Among 9 crystals of the NiAs type, we search for one with a lattice parameter a of 4.3647 Å within 0.0400 Å, calculating each candidate separately with PBEsol in VASP 6.6.1.

For every candidate, the mean atomic mass is known in advance:

```
candidate  mean atomic mass (u)
NiAg                       83.3
NiBi                      133.8
CoSi                       43.5
InSe                       96.9
AuSn                      157.8
SiPb                      117.6
BaS                        84.7
ZnPt                      130.2
AlP                        29.0
```

For crystals of the NiAs type, a higher mean atomic mass mostly goes with a larger lattice parameter a, as earlier results show. We use this to choose.

1. Starting with InSe, the calculation gives a lattice parameter a of 3.9733 Å.
2. As the value falls short of the target, the next candidate should have a higher mean atomic mass. This is ZnPt, at 130.2 u, which gives 3.7413 Å.
3. Against the rule of thumb, the result for ZnPt moved away from the target, so mean atomic mass is not all that counts. The search continues. As the value falls short of the target, the next candidate should have a higher mean atomic mass. This is AuSn, at 157.8 u, which gives 4.3360 Å.

This is the crystal we were looking for, so the search ends.